The question was at which pressure the longitudinal speed of sound of YS (rock salt) reached 5.946 km/s, within 0.006 km/s. It was answered with PBEsol calculations in VASP. Runs were available for 0, 0.5, 1 and 1.5 GPa, and only for these.

The first run, at 0 GPa, gave 5.872 km/s.

The value from the first run was too low. That run had used an extreme setting, so all remaining settings lay on one side of it, and 0.5 GPa came next, giving 5.910 km/s.

A linear estimate from the last two runs put the target at about 0.97 GPa. The run was made at 1 GPa, the closest setting available, and gave 5.947 km/s.

Since this met the target within the tolerance, the search was complete after three runs.